Which of 15 crystals that contain cadmium has an effective hole mass of 0.277 mₑ, within a tolerance of 0.020 mₑ? To answer this, the effective hole mass is computed for each candidate in turn with r2SCAN in VASP. Previous calculations have established the minimum direct gap of each candidate, and these values are summarized in the table.

\begin{tabular}{lrr}
\hline
candidate & structure & minimum direct gap (eV) \\
\hline
Zn2Cd3Se2S3 & Cm & 1.520 \\
CdZnS2 & P-4m2 & 1.919 \\
GaInCdTe4 & P222 & 1.002 \\
Zn2CdHg2Te5 & Imm2 & 0.488 \\
ZnCd5SeS5 & Cm & 1.524 \\
Zn2CdTe3 & C222\_1 & 1.508 \\
Mg3CdTeS3 & P3m1 & 1.479 \\
MgZnCdO3 & P2\_1/m & 1.738 \\
Cd2HgTe2S & Imm2 & 0.470 \\
Zn2Cd3HgS6 & Cm & 1.353 \\
MgCd2HgSe4 & Cm & 1.009 \\
Cd3TeSeS & Imm2 & 0.948 \\
MgCdSnS3 & P3m1 & 1.544 \\
Cd2TeSe & Cm & 0.926 \\
InCd2CuS4 & I-42m & 0.613 \\
\hline
\end{tabular}

For crystals that contain cadmium, the minimum direct gap and the effective hole mass have been found to rise together in most cases, which informs the selection of the next candidate.

For Zn2CdHg2Te5, the first candidate, the effective hole mass is found to be 0.142 mₑ. This result is too low, so a crystal with a larger minimum direct gap is taken next: Cd2TeSe, whose minimum direct gap is 0.926 eV. It gives 0.254 mₑ. A linear estimate from the last two results puts the target near a minimum direct gap of 1.016 eV. Of the candidates still available, MgCd2HgSe4, at 1.009 eV, is closest, and its calculation yields 0.328 mₑ. As the result is too high, Cd3TeSeS is chosen next, its minimum direct gap of 0.948 eV being smaller. It produces 0.247 mₑ. As the result is too low, GaInCdTe4 is chosen next, its minimum direct gap of 1.002 eV being larger. It produces 0.269 mₑ. This crystal is therefore the one sought, and the search concludes.